Using PBE in VASP 6.6.1, I vary the biaxial strain in the (001) plane until the volume per atom of CaMnFeP2 (I-4m2) is 14.65 Å³ to within 0.03 Å³. My runs have to be done at one of -2, -1, 0, +1 and +2 %.

Run 1 at -2 %: 14.58 Å³.
Result is too low. From physics, stretching a crystal usually gives it more volume. Next I ran 0 %, and it gave 14.80 Å³.
The linear estimate from the last two runs is about -1.4 %. I used -1 %, the closest setting, and got 14.67 Å³.
Done. -1 % gives 14.67 Å³, close enough to 14.65 Å³.